Calculations with HSE06@PBE in GPAW 26.7.0 were used to find the biaxial strain in the (010) plane at which the minimum direct gap of Mg2CdHgTe4 (Cm) came to 1.621 eV, to within 0.003 eV. All crystals were taken in structures that had already been relaxed with PBE. Runs were available for -1, 0, +1 and +2 %, and only for these.

A first run was made at +2 %. It gave 1.428 eV. With the first run at the end of the range and its value too low, only one direction was left to search. The run at +1 % followed and returned 1.524 eV.

From the last two runs, a linear estimate placed the target near 0.0 %. Since 0 % was the closest available setting, it was used, giving 1.612 eV. The direction was right but the target was not yet reached, so a run at -1 % followed, giving 1.619 eV. The search ended here, since the result was within the tolerance.